Using TPSS in VASP, we calculate the minimum direct gap of 14 crystals of space group R3m that contain phosphorus one at a time until one lies within 0.060 eV of 1.256 eV. Before the calculations, each structure was relaxed using PBEsol. Below, the candidates are listed with their known mean atomic mass.

```
candidate   mean atomic mass (u)
InBSbP                     69.59
AlIn3P4                    61.92
GaInP2                     61.62
Ga4In3P7                   60.01
Al5As2P3                   37.77
Al3In2P5                   46.55
AlBP2                      24.93
Al4GaP5                    33.25
Ga5As3P2                   63.53
Al4InP5                    37.76
Al7SbAs5P                  51.16
B2PN                       16.65
Al2GaIn2P5                 50.82
AlGa2In2P5                 55.09
```

Earlier results for crystals of space group R3m that contain phosphorus suggest a rule. Those with a higher mean atomic mass mostly show a smaller minimum direct gap, and this steers the choice.

1. The search begins with GaInP2, which gives 0.862 eV.
2. This is too low, so the next candidate has a lower mean atomic mass: Al7SbAs5P, with 51.16 u. It gives 0.981 eV.
3. The last two results, joined by a straight line, point to a mean atomic mass near 26.99 u. Running AlBP2, whose mean atomic mass of 24.93 u is the nearest among those left, gives 1.654 eV.
4. Drawing a straight line through the last two results gives a mean atomic mass of about 40.44 u for the target. Next, then, is Al5As2P3 (37.77 u), with 2.322 eV.
5. The rule of thumb fails for Al5As2P3, whose result moved away from the target. Since the mean atomic mass is not the only factor, we keep searching. Since the value is above the target, the next choice is Al2GaIn2P5, whose mean atomic mass is higher at 50.82 u. The result is 1.268 eV.

The search ends with this crystal, which meets the target after five runs.